The search covers 9 crystals that contain cadmium and looks for a longitudinal speed of sound of 3.27 km/s ± 0.10 km/s. Each candidate gets its own vdW-DF-C09 calculation in SIESTA 5.4.2. Earlier calculations give the volume per atom of each candidate:

```
candidate	structure	volume per atom (Å³)
CdMoSiO6	P312	11.2
HfCdMoO6	P312	12.6
CsKCdSe2	P-4m2	34.6
Cd2Si	antifluorite	21.8
Ca4ZnCdN4	Cmmm	16.2
CdPbSeS	R3m	24.3
HfCd2	cubic Laves	20.2
CdSb2	Pna2_1	35.1
BaCd2TeC	P3m1	25.2
```

The choice follows a trend seen in earlier results for crystals that contain cadmium. Those with a larger volume per atom mostly have a lower longitudinal speed of sound.

We start with Ca4ZnCdN4. Its longitudinal speed of sound comes out as 6.18 km/s.

That is too high, so the next candidate has a larger volume per atom: CdSb2, at 35.1 Å³. It gives 3.33 km/s.

The value falls within the tolerance, which makes this the crystal the search looks for.